**Searching crystals that contain silicon for a given effective hole mass**

Here the question is which of 15 crystals that contain silicon has an effective hole mass of 2.295 mₑ, within 0.080 mₑ. To answer it, I calculate the effective hole mass with PBEsol in GPAW 26.7.0, one crystal at a time.

The following table lists the band gap for every candidate, as known from earlier calculations.

```
candidate      structure  band gap (eV)
K2CdSiS4           I-42m          1.496
Zn3SiGe2C3S3        P31c          1.380
Cs2SiP2             Ibam          1.220
HfSi2GeO8           Pmm2          2.776
Si3SnO8             Immm          3.551
ScTaSi2O8          I-4m2          3.642
ZrTiSi2N4O2           P1          2.782
SiGe2S6               C2          1.510
Si2GeSnO8           Cmm2          2.376
Mg2SiPbP4            I-4          0.888
Si2Ge3SnN8          Imm2          2.170
BeCdSi2P4            I-4          1.230
Mg4Si2GeSnO12         P1          2.854
SrSiAs2            I-42d          0.620
SiGe2CN4O2            P1          3.502
```

Earlier results for crystals that contain silicon show that those with a larger band gap mostly have a larger effective hole mass. I use this to guide my choice. For SiGe2CN4O2, the first crystal I calculate, the result is 1.560 mₑ. That is too low, so I turn to a crystal with a larger band gap: ScTaSi2O8, whose band gap is 3.642 eV. It gives 2.298 mₑ. With this crystal I have found the one with 2.295 mₑ, after two runs in all.